**Finding the strain along [010] under uniaxial stress that gives MnFe2Pt (Pmm2) a target density of states near the Fermi level**

The target here is a density of states near the Fermi level of 0.85 states/eV per atom for MnFe2Pt (Pmm2), accepted within 0.01 states/eV per atom. Runs at different values of the strain along [010] under uniaxial stress are calculated with PBE in the unnamed code until one meets it. No run can be made at settings other than -3, -1.5, 0, +1.5 and +3 %.

The starting point is 0 %, and the result there is 0.81 states/eV per atom. That is lower than needed. To find out which way to go, a second run is made at +3 %, with the result 0.75 states/eV per atom. The last two results define a straight line that reaches the target at about -2.0 %. Since the closest setting available is -1.5 %, the next run uses it and gives 0.85 states/eV per atom. With this result inside the tolerance, the workflow stops, having used three runs in total.